Which of 9 crystals that contain tin has a minimum direct gap of 0.995 eV, within 0.030 eV? The minimum direct gap is calculated with r2SCAN+rVV10 in VASP, one candidate at a time. Structures were relaxed beforehand with PBE+D3(BJ).

For all candidates the mean atomic mass is known and listed below.

```
candidate,structure,mean atomic mass (u)
SnPbP2,R3m,97
GeSnP2,R3m,63
Sn2SeS3,Pmc2_1,69
GeSnS4,P2/m,53
Sn4SeS7,Cm,65
ZrSnSeS3,P3m1,64
ZrSnSe3S,P3m1,80
SnO,Cmc2_1,67
MoSnTeO8,P3m1,43
```

Within crystals that contain tin, earlier results show mean atomic mass and minimum direct gap mostly moving in opposite directions, a higher mean atomic mass with a smaller minimum direct gap. This guides the search.

First candidate: GeSnP2. Its minimum direct gap comes out as 1.236 eV. This is too high, so the next candidate has a higher mean atomic mass: Sn2SeS3, with 69 u. It gives 1.103 eV. Drawing a straight line through the two most recent results points to a mean atomic mass of roughly 74 u. Among the candidates left, ZrSnSe3S lies closest, at 80 u, and its calculation returned 1.178 eV. The rule of thumb fails for ZrSnSe3S, whose result lies further from the target. The mean atomic mass is not the only factor. Since the value is above the target, we try SnPbP2, with a higher mean atomic mass of 97 u. This gives 0.989 eV. This meets the target within the tolerance, so the search ends here with this crystal.